Our task is to find the biaxial strain in the (11-20) plane at which GaBP2 (P3m1) has a strain normal to the plane of 0.36 %, within 0.06 %. Calculations with r2SCAN, run in VASP, will answer it. We can carry out runs at -1.6, -0.8, +0.8 and +1.6 % and at no other settings.

We begin at +0.8 % and obtain -0.31 %. So far the value is too low. Physics gives a clear hint here: a crystal that is stretched in a plane usually gets thinner across it. Following that hint, we move to -1.6 % and obtain 0.71 %. A linear estimate from the last two runs puts the target near -0.78 %. The nearest setting we can use is -0.8 %, and it gives 0.34 %. The search is finished, since this value is close enough to 0.36 %. It took three runs.